**Mg2ZnGe3S6 (P2/m): the pressure that gives a chosen lattice parameter b**

Calculations with CHGNet 0.3.0 in the chgnet package are used to find the pressure that brings the lattice parameter b of Mg2ZnGe3S6 (P2/m) to 3.659 Å, within 0.008 Å. Calculations can be done at 0, 3, 6 and 9 GPa and at no other setting.

The first value, obtained at 0 GPa, is 3.773 Å. It is known that pressure usually shortens the lattice parameters. With the current value too high, the search continues at 6 GPa, which yields 3.658 Å. This agrees with 3.659 Å to within the tolerance, and the search is complete.